# Crystals of space group Pmm2: locating a target band gap

The task is to find a crystal with a band gap of 0.74 eV, within 0.10 eV, among 9 crystals of space group Pmm2. The band gap of each candidate is computed separately with LAK in VASP. Before the calculations, each structure was relaxed using PBE.

Known values of the mean atomic mass for the candidates are as follows.

```
candidate  mean atomic mass (u)
CaTi2PbO6                    44
AlInSbP                      74
Li2TaNbO6                    38
BaTi2PbO6                    54
SrTi2PbO6                    49
Lu2Ga3In3                   113
IrRu3                       124
LiAlSn2O6                    37
AgIrW2                      167
```

Earlier results for crystals of space group Pmm2 show that those with a higher mean atomic mass mostly have a smaller band gap. This guides the choice of the next candidate. Start with Li2TaNbO6. The result is 2.54 eV. This result is too high. A crystal with a higher mean atomic mass is tried next. That is Lu2Ga3In3, with a mean atomic mass of 113 u. It gives 0.00 eV. The result falls short of the target. We therefore choose AlInSbP, whose mean atomic mass is lower (74 u), and obtain 0.76 eV. The search therefore ends with this crystal.